Which of 13 crystals that contain gallium has an elastic constant C11 of 178.88 GPa, within 10.00 GPa? To find out, we calculate the elastic constant C11 with PBEsol in VASP, one candidate at a time. The table below lists the volume per atom for each candidate, taken from earlier calculations.

| candidate | volume per atom (Å³) |
|---|---|
| Sc3GaN4 (P4/mmm) | 10.8 |
| La2MnGa6 (Fm-3m) | 19.4 |
| ScAlGaN3 (I4mm) | 9.8 |
| KAl2Ga (F-43m) | 21.3 |
| Al4GaInP6 (P3m1) | 21.2 |
| GaInSbP (R3m) | 26.9 |
| Ga5Sb2As2P (R3m) | 24.5 |
| LiGaAg2 (Heusler) | 15.2 |
| ScAl2GaN4 (P-42m) | 11.6 |
| GaIn2Sb2As (I-4m2) | 30.4 |
| GaIn5As3P3 (P3m1) | 25.9 |
| GaB2P3 (I-4m2) | 14.1 |
| Ga3InSb3As (P3m1) | 28.5 |

Among crystals that contain gallium, earlier results show that the elastic constant C11 is mostly lower when the volume per atom is larger. This guided which candidate we tried.

Our first choice is Sc3GaN4, with a calculated elastic constant C11 of 424.47 GPa. That lies above the target, so we move to GaIn5As3P3, which has a larger volume per atom of 25.9 Å³. The calculation gives 104.19 GPa. A linear estimate from the last two results points to a volume per atom of roughly 22.4 Å³. Among the crystals not yet calculated, KAl2Ga is nearest at 21.3 Å³, and we obtain 56.76 GPa. The result for KAl2Ga does not fit the rule of thumb, since it lies further from the target than before. More than the volume per atom must play a part, so we keep searching. We need to bring the value up, so the next crystal should have a smaller volume per atom. We pick GaB2P3 (14.1 Å³) and get 280.43 GPa. The last two results define a straight line, which meets the target at a volume per atom of about 17.4 Å³. Of the remaining candidates, La2MnGa6 with 19.4 Å³ is nearest to this, and it gives 176.38 GPa. This crystal is therefore the one we set out to find, with 178.88 GPa as the target, and no further candidates needed checking.